We calculate the minimum optical phonon frequency of ZnCd2S3 (Imm2) with r2SCAN+D4 in the unnamed plane-wave code at several values of the pressure, and stop when it reaches 45.7 cm⁻¹ within 0.6 cm⁻¹. We restrict the search to 0, 1.5, 3 and 6 GPa, since the setup allows runs at these settings only.

We begin with a run at 0 GPa, which gives 51.5 cm⁻¹. At the outermost setting the first run gives a value that is too high. The remaining candidates all lie on one side, and the next run, with 1.5 GPa, gives 48.8 cm⁻¹.

Drawing a straight line through the last two results, we expect the target at about 3.2 GPa. The closest setting we can use is 3 GPa, which gives 45.8 cm⁻¹. This lies within the tolerance, and the search closes after three runs.

The following table collects every run from the steps above in the order we carried them out.

| pressure (GPa) | min. optical phonon at Γ (cm⁻¹) |
|---|---|
| 0 | 51.5 |
| 1.5 | 48.8 |
| 3 | 45.8 |